This search looks for the biaxial strain in the (0001) plane that gives SiPbP2 (R3m) a volume per atom of 25.42 Å³. The tolerance is 0.07 Å³. Each run uses PBE+D3(BJ) in Quantum ESPRESSO 7.5. Settings are fixed in advance. They are -1.6, -0.8, 0, +0.8 and +1.6 %, and runs are possible at these only.

A first calculation at -0.8 % gives 25.03 Å³. So far the result is too low. Since stretching a crystal usually gives it more volume, the search moves to +0.8 %. That run gives 25.74 Å³. A straight line through the last two runs reaches the target at about +0.08 %. The nearest available setting is 0 %. It gives 25.38 Å³. The target is met. The search ends here, after three runs.